For Zn2CdTe3 (C222_1) we ask which biaxial strain in the (100) plane gives a band gap of 1.41 eV within 0.01 eV. The answer comes from a series of r2SCAN calculations carried out in VASP. We can only run the calculation at the following settings: 0, +0.75, +1.5 and +2.25 %.

Our first calculation is at 0 %. It gives 1.51 eV.

The first run used a setting at one end of the range, and its value came out too high. That leaves only settings on one side, so the next run uses +0.75 %, which gives 1.47 eV.

The direction was right, the step too short. At +2.25 %, further on, the result is 1.34 eV.

Drawing a straight line through the last two points, we expect the target at about +1.44 %. At +1.5 %, the nearest setting we can use, the result is 1.40 eV.

Since this lies within the tolerance, we stop here.